Target: a mean nearest-neighbour distance of 2.4621 Å for ZnCd3Se2S2 (R3m), give or take 0.0020 Å. The setting to find is the thickness of a film with (11-20) faces. Calculations are done with PBEsol in VASP 6.6.1. The available settings are 4.1, 6.2, 8.2 and 10.3 Å. There are no runs at any other setting.

Starting point: 4.1 Å, which gives 2.4208 Å. We started at one end of the settings and landed too low. So the search continues on the only side left, with 6.2 Å, giving 2.4498 Å. Right direction, too short a step. So we go on to 10.3 Å, which gives 2.4609 Å. So 10.3 Å is the answer, with 2.4609 Å. We needed three runs.